Which of the crystals that contain phosphorus has the wanted Young's modulus

The task is to find, among 12 crystals that contain phosphorus, a crystal with a Young's modulus of 293.70 GPa, to within 9.00 GPa. Each candidate is calculated separately with PET-OMat-S in UPET. Earlier calculations give the formation energy for every candidate. These values are collected in the following table.

```
candidate	structure	formation energy (eV/atom)
TaNb2P3	P-6m2	-0.97
CaP2C	R-3m	-0.07
Ti2SnP	P6_3/mmc	-0.82
Ga4SbAs2P	Pmm2	-0.28
AlIn2P2N	P3m1	-0.17
Mg6Sb2AsP	C2/m	-0.36
Nb3VP4	Pmm2	-0.91
Al2In4P3N3	P3m1	-0.16
GaIn3SbP3	Pmm2	-0.19
Al5GaAs5P	Pmm2	-0.48
Al8As5P3	Amm2	-0.53
Ga7As3P4	R3m	-0.37
```

The search is guided by earlier results for crystals that contain phosphorus: where the formation energy is higher, the Young's modulus is mostly lower.

Starting with AlIn2P2N, we get 92.85 GPa.

Since the value is below the target, the next choice is Nb3VP4, whose formation energy is lower at -0.91 eV/atom. The result is 276.11 GPa.

The result falls short of the target. We pick a crystal with a lower formation energy, TaNb2P3 at -0.97 eV/atom, and obtain 294.57 GPa.

The search ends with this crystal, which meets the target after three runs.